Tuning the density of ZrN (rock salt) through the pressure

Calculations with PBEsol in Quantum ESPRESSO are used to find the pressure at which ZrN (rock salt) has a density of 7.543 g/cm³, to within 0.010 g/cm³. The choice is limited to 0, 2.5, 5 and 10 GPa, because runs were possible only at these settings.

At 0 GPa, the first calculation gives 7.413 g/cm³. Up to this point the value was too low. It is known that pressure raises the density, so the search moved to 5 GPa and obtained 7.547 g/cm³. The difference from the target is within the tolerance, and the search was complete after two runs. An interpolation between the runs gives about 4.85 GPa as the setting for exactly 7.543 g/cm³.